# Finding a target minimum direct gap in crystals that contain germanium

This search covers 10 crystals that contain germanium. The target is a minimum direct gap of 3.74 eV, within 0.20 eV, and each candidate gets its own HSE06 run in VASP 6.6.1.

For all candidates, the mean atomic mass is known in advance:

```
candidate            mean atomic mass (u)
La2MgGeO6 (R-3)                      47.1
MgBe3Ge4P8 (C2)                      36.9
Ag2HgGeSe2S2 (Fmm2)                  88.9
CdCu2GeSe2S2 (C2)                    66.8
Mg2GeO4 (I-42d)                      26.5
Ge3N4 (P6_3/m)                       39.1
SiGeO4 (I-4)                         27.5
MgAg2GeTe4 (I-42m)                  102.9
Zn2Cu4GeSnSe8 (C2)                   75.5
SiGe5N8 (Pm)                         35.9
```

In crystals that contain germanium, a smaller minimum direct gap mostly goes with a higher mean atomic mass, according to earlier results. This guides the search. First candidate: SiGe5N8, with 4.23 eV. Above target. Ge3N4 has a higher mean atomic mass, 39.1 u, and gives 3.84 eV. This crystal fits, and the search is done after two runs.